## Tuning the mean nearest-neighbour distance of PdTeSe (P3m1) by biaxial strain in the (0001) plane

Using VASP with PBE+D3(BJ), runs at several values of the biaxial strain in the (0001) plane are made until the mean nearest-neighbour distance of PdTeSe (P3m1) is within 0.002 Å of 2.623 Å. Runs are available only at the following settings: -1.5, 0, +1.5 and +3 %.

At −1.5 %, the starting point, the result is 2.602 Å. So far the result is too low. It is known that stretching a crystal usually moves its atoms apart, which points the search toward 0 %. That run gives 2.612 Å.

The last two runs, joined by a straight line, give an estimate of about +1.6 %. The next run therefore goes to +1.5 %, the nearest available setting, giving 2.623 Å. This result is close enough to the target of 2.623 Å, and the search stops after three runs.